## Adjustment of the biaxial strain in the (001) plane to reach a chosen volume per atom for CoSe (P4/nmm)

For CoSe (P4/nmm), we look for the biaxial strain in the (001) plane giving a volume per atom of 16.60 Å³, accepting results within 0.03 Å³. The calculations use PBE+D3(BJ) in GPAW 26.7.0. Calculations can be carried out only at -2, -1, 0, +1 and +2 %, so any answer is restricted to these settings.

A first calculation at +1 % returns 17.10 Å³. Because stretching a crystal usually gives it more volume and the current value is too high, the workflow selects 0 % as the next setting. It returns 16.98 Å³.

A linear estimate from the last two results puts the target at roughly −3.2 %, so the next run is at −2 %. It gives 16.61 Å³. This lies within the tolerance, so the search ends.

A complete list of the runs, in chronological order, is given below.

\begin{tabular}{lr}
\hline
strain (\%) & volume per atom (Å³) \\
\hline
1 & 17.10 \\
0 & 16.98 \\
-2 & 16.61 \\
\hline
\end{tabular}